## Finding the share of Si replaced by C that gives Si (C2/m) a chosen mean nearest-neighbour distance

For Si (C2/m), what share of Si replaced by C gives a mean nearest-neighbour distance of 2.36 Å within 0.04 Å? Calculations with r2SCAN, done in VASP, will tell us. Only a fixed set of settings is available for the runs, namely 0, 12.5, 50, 75 and 100 %.

The first run, at 100 %, gives 1.52 Å. With the starting setting at one extreme and its result too low, the remaining options all lay in one direction. Following that direction, 50 % was run next and gave 1.81 Å. The last step went the right way, but not far enough, so we go further, to 12.5 %. This gives 2.13 Å. We are closer but not there yet. Continuing in the same direction to 0 %, we find 2.34 Å. This result meets the target within the tolerance, so we stopped the search at this point.